Calculations with PBE in the unnamed plane-wave code, done for one candidate at a time, are used to find which of 14 crystals of space group Imm2 has a mean nearest-neighbour distance of 2.5158 Å, within 0.0200 Å. For each candidate, the table gives the known mean atomic mass.

```
candidate    mean atomic mass (u)
AlGa2N3                      34.7
Li4Ag4S3O                    47.6
Pt4SiGe5                    117.2
GaIn2As2N                    77.2
ZrHfTiN3                     59.9
MnCoRu2                      79.0
TaNbP2                       84.0
K2NaLiAu4S4                  85.4
Ga2InAs3                     79.8
YScGaN3                      40.9
LaYAl2O6                     37.8
Ga3Sb2N                      77.8
AlGa2As3                     65.2
Zn5Hg2Te6Se                 112.3
```

Since earlier results for crystals of space group Imm2 show a larger mean nearest-neighbour distance mostly where the mean atomic mass is higher, the candidates are chosen with this in mind.

First comes LaYAl2O6, whose mean nearest-neighbour distance comes out as 1.9992 Å. With the value below the target, Zn5Hg2Te6Se is tried next for its higher mean atomic mass of 112.3 u. The result is 2.6540 Å. Too high. Moving to a lower mean atomic mass, the next choice is K2NaLiAu4S4 (85.4 u), which yields 2.5277 Å. This is the crystal that was looked for, and the search ends here.